### Screening of crystals of space group R3m with respect to density

The aim was to find which of 14 crystals of space group R3m has a density of 5.671 g/cm³ to within 0.200 g/cm³. Candidates were calculated one after another with the unnamed plane-wave code at the rVV10 level. The table below summarizes the mean atomic mass of the candidates, which was known prior to the search.

\begin{tabular}{lr}
\hline
candidate & mean atomic mass (u) \\
\hline
NbSnPbC & 107.71 \\
DySnPBr & 98.02 \\
GeBiSbS4 & 75.94 \\
ReTeS & 115.29 \\
ScGeSbTe4 & 107.11 \\
MoO2 & 42.65 \\
ZnIn2P2Cl2 & 61.12 \\
TaSeS & 97.33 \\
ZnIn2P2Br2 & 73.83 \\
AuBiNCl & 113.85 \\
WS2 & 82.65 \\
ZnIn2P2I2 & 87.25 \\
Ge4SeS3 & 58.21 \\
MgSiTe3 & 87.04 \\
\hline
\end{tabular}

For crystals of space group R3m, earlier results indicate that the density is mostly higher when the mean atomic mass is higher. This relation was applied in selecting the candidates.

Initially, Ge4SeS3 was calculated, and its density was found to be 4.258 g/cm³. The value being below the target, the next candidate was GeBiSbS4, which has a higher mean atomic mass (75.94 u). It gave 5.118 g/cm³. A straight line through the last two results put the target at a mean atomic mass of about 87.34 u. Of the candidates left, ZnIn2P2I2 came nearest, at 87.25 u, and gave 4.668 g/cm³. The value for ZnIn2P2I2 runs against the assumed trend and lies further from the target, which shows that more than the mean atomic mass is involved. Further candidates were considered. As the value was too low, DySnPBr was taken next because of its higher mean atomic mass of 98.02 u. A value of 5.608 g/cm³ was obtained. With this value, the crystal sought was found, and no further candidates were examined.